**Solution: tuning the minimum direct gap of RbLiTa2O6 (Pmm2) through the strain along [100] under uniaxial stress**

Here I determine the strain along [100] under uniaxial stress at which RbLiTa2O6 (Pmm2) reaches a minimum direct gap of 2.409 eV, within 0.006 eV, by calculation with optB88-vdW in CP2K. I can only carry out calculations at -1, 0, +1 and +2 % and at no other setting.

At 0 % I obtain 2.482 eV. Too high. I need a second run to see which way to move, and at −1 % I obtain 2.528 eV. I draw a straight line through the last two results. It meets the target near +1.6 %, so I run at +2 %, the closest setting, and get 2.405 eV. With this I have met the target of 2.409 eV after three runs.